Which of 10 crystals that contain strontium has an elastic constant C33 of 216 GPa, within 10 GPa? Candidates are calculated one at a time with SevenNet-l3i5 in SevenNet. The table below lists the formation energy of each candidate, taken from earlier calculations.

| candidate | formation energy (eV/atom) |
|---|---|
| SrBi2O6 (P-31m) | -1.37 |
| Sr2NbPO6 (P4/mmm) | -2.33 |
| Sr4Al3GaGe4 (P-6m2) | -0.49 |
| SrSn2Sb2 (P-3m1) | -0.30 |
| Sr3LiNbO6 (R-3c) | -2.72 |
| BaSrTa2O6 (P4/mmm) | -2.87 |
| SrHfO2F2 (R3m) | -3.56 |
| SrMg2N2 (P4mm) | -0.62 |
| Sr3Hf2NbO9 (P4/mmm) | -3.15 |
| Sr2AgO4 (I4/mmm) | -1.56 |

Among crystals that contain strontium, a higher formation energy has mostly gone together with a lower elastic constant C33 in earlier results, and the choice was made accordingly.

For the first candidate, SrBi2O6, the result is 73 GPa. The value is under the target. Next is BaSrTa2O6, whose formation energy is lower, at -2.87 eV/atom. The result is 346 GPa. A straight line through the last two results puts the target at a formation energy of about -2.16 eV/atom. Of the crystals left, Sr2NbPO6 comes nearest, at -2.33 eV/atom, and gives 282 GPa. From the last two results, a linear estimate gives roughly -1.77 eV/atom for the formation energy. The candidate left that comes nearest is Sr2AgO4 (-1.56 eV/atom). It gives 216 GPa. With this result the search is complete: this crystal is the one required.